The biaxial strain in the (001) plane is varied for MgTe (rock salt). The aim is a band gap of 0.429 eV, with a tolerance of 0.006 eV. VASP 6.6.1 computes each run with PBEsol. Only the following settings can be computed: 0, +0.5, +1 and +1.5 %.

The search begins at +1 %. This gives 0.347 eV. The result falls short of the target. We need a second point to see the trend. At +1.5 %, the value is 0.306 eV. A linear estimate puts the target at about 0.00 %. The closest setting we can use is 0 %. This yields 0.429 eV. This is close enough. The search is complete after three runs.

All runs from the steps above are collected below in the order in which they were made.

| strain (%) | band gap (eV) |
|---|---|
| 1 | 0.347 |
| 1.5 | 0.306 |
| 0 | 0.429 |